Calculations with r2SCAN, run in the unnamed code, are used to find the pressure at which ScAl3N4 (Pm-3m) has a volume per atom of 8.93 Å³ to within 0.02 Å³. Calculations are restricted to 0, 4, 8 and 12 GPa, with no values in between.

The search starts at 0 GPa, which gives 9.19 Å³. With the result too high and given that pressure lowers the volume per atom, the search moves to 8 GPa: 8.92 Å³.

The result is close enough to the target, and no further runs are needed. Interpolation between the runs puts exactly 8.93 Å³ at about 7.70 GPa.